Calculations with PBEsol in VASP 6.6.1 are used to find the biaxial strain in the (001) plane at which the maximum zone-centre phonon frequency without LO shift of LaCuSO (P4/nmm) comes to 448.0 cm⁻¹, within 2.0 cm⁻¹. The available runs cover -2, -1, 0, +1 and +2 % and nothing in between.

The search opens at 0 %, where the result is 464.4 cm⁻¹. That is too high, and a single run does not show which way to go, so a second run follows at +1 %. It gives 455.9 cm⁻¹. Drawing a straight line through the last two points puts the target near +1.9 %. The closest setting we can use is +2 %, and it yields 447.5 cm⁻¹. This lies close enough to the target to end the search.